Among 11 crystals that contain oxygen, we seek one with a shear modulus of 17 GPa within 2 GPa. The shear modulus is calculated for one candidate at a time with MACE-MPA-0 in MACE 0.3.16.

The following table gives the formation energy of the candidates, taken from previous calculations.

```
candidate  structure  formation energy (eV/atom)
Ce2HfO6         Immm                     -3.6022
LuGaAg2O4         P1                     -1.8865
Si3Se2O4          C2                     -1.9025
BaHfAg2O4       C2/m                     -2.1401
AlInCu2O4       C2/m                     -1.6795
SiCO4           P2_1                     -1.9463
LaLu3Y2O9         Cm                     -3.6844
InCuSO          Pmm2                     -0.7158
CaZr2PbO6       Cmmm                     -2.9489
Sn4SeSO6         R3m                     -1.2749
Mg4ZrHfO8       C2/m                     -3.1174
```

The choice of the next candidate is informed by earlier results for crystals that contain oxygen, in which the shear modulus tends to be lower where the formation energy is higher. Calculation of the shear modulus of LuGaAg2O4, the first candidate, gives 41 GPa. This result is too high, so a crystal with a higher formation energy is chosen next: InCuSO, with a formation energy of -0.7158 eV/atom. It gives 18 GPa. This crystal is therefore the one sought, and the search ends after two runs.